# Search among zirconium vacancies for a target defect formation energy

This entry searches 14 zirconium vacancies for one with a defect formation energy of 15.1 eV, within 0.5 eV. Candidates are calculated one by one with MACE-MPA-0 in MACE 0.3.16. The outward shift of the neighbours of each candidate is known from earlier calculations. The table lists them.

```
candidate   crystal structure                                              defect  mean outward shift of neighbours (Å)
Zr2CN                   P-3m1  Zr vacancy (next to 3 C and 3 N), cell of 35 atoms                                  0.14
ZrTiPt2Si4                 Pm                        Zr vacancy, cell of 31 atoms                                 -0.15
Zr5Sn2C3                 R-3m          Zr vacancy (site 3 of 3), cell of 29 atoms                                  0.15
ZrHf2C3                 P-3m1                        Zr vacancy, cell of 23 atoms                                  0.08
Zr3CN2                 I4/mmm  Zr vacancy (next to 1 C and 5 N), cell of 29 atoms                                  0.11
Zr3HfO8                 I-42m          Zr vacancy (site 2 of 2), cell of 23 atoms                                  0.30
BaZr2PbO6                I4mm                        Zr vacancy, cell of 29 atoms                                  0.10
ZrHf3N4                  Cmmm                        Zr vacancy, cell of 31 atoms                                  0.03
Zr3Hf4Sn                 Pmm2          Zr vacancy (site 3 of 3), cell of 31 atoms                                 -0.04
Zr2TiN3                 P-3m1                        Zr vacancy, cell of 23 atoms                                  0.06
Zr3Se2S4                    –   Zr vacancy (site 2 of 2), sheet, cell of 26 atoms                                  0.01
Zr3Hf3N4O6                 Cm          Zr vacancy (site 3 of 3), cell of 31 atoms                                  0.17
Zr4C3N                  Pm-3m          Zr vacancy (next to 6 C), cell of 31 atoms                                  0.07
ZrTaC2                   R-3m                        Zr vacancy, cell of 27 atoms                                  0.06
```

For zirconium vacancies, outward shift of the neighbours and defect formation energy mostly rise together: a larger outward shift of the neighbours, a higher defect formation energy. This guides which candidate comes next.

Starting with the Zr vacancy in ZrTiPt2Si4 gives a defect formation energy of 2.5 eV.

This is too low. The next candidate is the Zr vacancy in Zr5Sn2C3, whose outward shift of the neighbours is larger, at 0.15 Å. It gives 4.5 eV.

The result is below the target. The Zr vacancy in Zr3HfO8 has a larger outward shift of the neighbours (0.30 Å) and is tried next. It gives 15.2 eV.

That matches 15.1 eV. Search done after three runs.